**Density of ZrTiSi3Ge (C2) versus biaxial strain in the (001) plane: search for a target value**

The aim is to find the biaxial strain in the (001) plane at which the density of ZrTiSi3Ge (C2) reaches 5.244 g/cm³, within 0.020 g/cm³. Calculations with SevenNet-0 in SevenNet are used. Only the settings -2, -1, 0, +1 and +2 % are accessible to the calculations.

A first run at 0 % gives 5.165 g/cm³. The result so far is too low. The search continues on the side indicated by the fact that stretching a crystal usually lowers its density, with −1 % giving 5.244 g/cm³. With the target of 5.244 g/cm³ met within tolerance, no further run is needed. The search took two runs.